**Finding the pressure at which ZrC (rock salt) reached the lattice parameter a we wanted**

The question was at which pressure the lattice parameter a of ZrC (rock salt) would reach 4.703 Å, within 0.002 Å, and we answered it with r2SCAN calculations in VASP. Only the settings 0, 1.5, 3 and 6 GPa are admissible for the calculations.

We opened with a run at 0 GPa. It returned 4.713 Å. Since pressure usually shortens the lattice parameters, and our value was too high, we went to 1.5 GPa next. It came out at 4.703 Å. That fell inside the tolerance, and we were done after two runs.